Finding the biaxial strain in the (001) plane that gives ZnTe (zinc blende) a chosen density

We searched for the biaxial strain in the (001) plane that gave ZnTe (zinc blende) a density of 5.711 g/cm³, within 0.008 g/cm³. The calculations used PBEsol in VASP 6.6.1. We could run the calculations at -0.8, 0, +0.8 and +1.6 % and at no other settings.

A first run at -0.8 % came out at 5.776 g/cm³.

Stretching a crystal usually lowers its density. The value so far was too high, so this fixed the side to search. We ran +0.8 % and obtained 5.696 g/cm³.

The target lay between the results at -0.8 % and +0.8 %. So we tried 0 %, between them. It gave 5.735 g/cm³.

No setting met the tolerance. The target of 5.711 g/cm³ lay between the results of two neighbouring settings, 0 % and +0.8 %. Of the two, +0.8 % came closer, with 5.696 g/cm³. Joining the two results by a straight line gave about +0.49 % for the target.